This entry searches for the strain along [001] under uniaxial stress at which the mean nearest-neighbour distance of AlCo (CsCl type) is 2.4735 Å, allowing 0.0005 Å. SevenNet-l3i5 calculations in SevenNet supply the values. Runs are possible only at the following settings: -2, -1, 0, +1 and +2 %.

The run at +1 % comes out at 2.4744 Å. The value so far is too high. Since stretching a crystal usually moves its atoms apart, the next run moves to -1 %, which gives 2.4698 Å.

The results at -1 % and +1 % bracket the target. A run at 0 %, between the two, gives 2.4721 Å. The target of 2.4735 Å sits between the results for 0 % and +1 %, two neighbouring settings, and neither result is close enough. So the search stops here without a match. The closest run is +1 %, which gives 2.4744 Å. A straight line between the two results would cross the target at about +0.6 %.